For Al2Au2C3 (R3m), which pressure gives a lattice parameter a of 3.3967 Å? Within 0.0020 Å is close enough. Calculations with r2SCAN in VASP will tell. Only a fixed set of settings is allowed: 0, 1.5, 3 and 4.5 GPa.

To begin, we take 1.5 GPa. This yields 3.3840 Å. The current value is too low. It is known that pressure usually shortens the lattice parameters. This points towards 0 GPa, which gives 3.3967 Å. The target is met, so the search finishes.